Using PBEsol in VASP, we calculate the density of 10 crystals of space group P-6m2 one by one until a value of 10.996 g/cm³, within 0.300 g/cm³, is found.

The mean atomic mass of each candidate is already known and is listed below.

```
candidate	mean atomic mass (u)
Ag2GePbO4	69.9
TiCo6W	73.2
HfTa3N4	97.2
Sc2AlAs2P	49.6
LaMg2Te3F	84.2
TaVCo6	73.2
Au3Pd3Sn2	143.4
Al2Co3Ir3	100.9
Nb4N2O	59.4
Ta2MoCN2	83.0
```

The choice of the next candidate follows a tendency seen in earlier results for crystals of space group P-6m2, where a higher mean atomic mass mostly goes with a higher density.

1. A first calculation for HfTa3N4 yields 15.161 g/cm³.
2. This is too high, so a crystal with a lower mean atomic mass comes next: Ag2GePbO4, whose mean atomic mass is 69.9 u. It gives 7.432 g/cm³.
3. A linear estimate from the last two results places the target near a mean atomic mass of 82.5 u. The closest remaining candidate is Ta2MoCN2 (83.0 u), which yields 13.008 g/cm³.
4. The value exceeds the target, so we turn to a lower mean atomic mass and calculate TiCo6W (73.2 u), which yields 11.015 g/cm³.

This crystal matches the target of 10.996 g/cm³ within the tolerance and is the one that was looked for.